### Search over strain along [001] under uniaxial stress for a prescribed minimum direct gap in CsRbSc2Se4 (C2/m)

Target: a minimum direct gap of 1.31 eV (tolerance 0.01 eV) for CsRbSc2Se4 (C2/m), adjusted through the strain along [001] under uniaxial stress. Method: LDA, SIESTA 5.4.2. Prior to these calculations, the crystal structures were relaxed with PBE. Within this data set, the setting takes the values -1.5, -1, -0.5 and 0 % only.

Starting at 0 %, the calculation gives 1.40 eV. A value that is too high at the very end of the range leaves only the settings on one side to be tried, and the search accordingly moved to −0.5 %, where the result was 1.37 eV. A linear estimate based on the last two runs gives about −1.50 %. Of the available settings, −1.5 % is closest. It yields 1.31 eV. The result agrees with the target of 1.31 eV within the tolerance, so no further runs were made.